At which pressure does the volume per atom of ZrPtGe (half-Heusler) reach 18.87 Å³, within 0.04 Å³? This is answered with PET-MAD-S 1.6 calculations in UPET 0.3.1. Possible runs are restricted to the settings 0, 2, 4 and 6 GPa.

Run 1 is at 0 GPa. It gives 19.61 Å³. So far the result is too high. From physics we know that pressure lowers the volume per atom. Following that, the next run is at 4 GPa, which gives 19.11 Å³. The linear estimate from the last two runs is about 5.9 GPa. The nearest setting that can be used is 6 GPa. It gives 18.88 Å³. Since this lies within the tolerance, the setting is accepted and the search ends.